We sought the biaxial strain in the (0001) plane at which the maximum zone-centre phonon frequency without LO shift of SiO2 (P3_221) reaches 1136.61 cm⁻¹, within 0.50 cm⁻¹, using PBE calculations in the unnamed code. Only the settings 0, +1, +2 and +3 % are accessible in the present set of runs.

Our initial setting of 0 % gives 1130.66 cm⁻¹. +2 % was tried next, because the first run, made at the end of the range of settings, gave a value that was too low and left candidates on one side only. It gave 1136.80 cm⁻¹. No further settings were tried, as this value falls within the tolerance. The search thus required two runs.